The aim is to find the number of layers at which WMoSe4 (Pmmn) has a band gap of 0.978 eV, to within 0.030 eV. The runs use rev-vdW-DF2 in VASP. The geometries used here had been relaxed with PBE+D3(BJ) first. Only a fixed set of settings can be run here: 1, 2, 3 and 5 layers.

The first run, at 1 layer, gives 1.518 eV. We started at the end of the range, and the result came out too high. That leaves settings on one side only. Next is 2 layers, which gives 1.128 eV. That step went the right way but not far enough, so the next run is further on, at 5 layers. It gives 0.853 eV. Now the target is bracketed by 2 layers and 5 layers. A run at 3 layers gives 0.958 eV. That is within the tolerance, so the search stops here.